## Ru (hcp): pressure required for a given basal-plane Drude plasma energy

Problem: at which pressure does the basal-plane Drude plasma energy of Ru (hcp) reach 8.906 eV, within 0.020 eV? Calculations with PBEsol in the unnamed code answer this. Only the following settings are available for calculation: 0, 4, 8, 12 and 16 GPa.

The first run, at 12 GPa, gives 8.833 eV. The value is too low, and the direction is not yet known. A second run at 4 GPa gives 8.649 eV.

The linear estimate from the last two runs is about 15.2 GPa. The next run is at the nearest setting, 16 GPa, and gives 8.914 eV. The tolerance is met, so no further run is needed.

The runs described above are listed below in the order in which they were made.

```
pressure (GPa)  basal-plane Drude plasma energy (eV)
12                                             8.833
4                                              8.649
16                                             8.914
```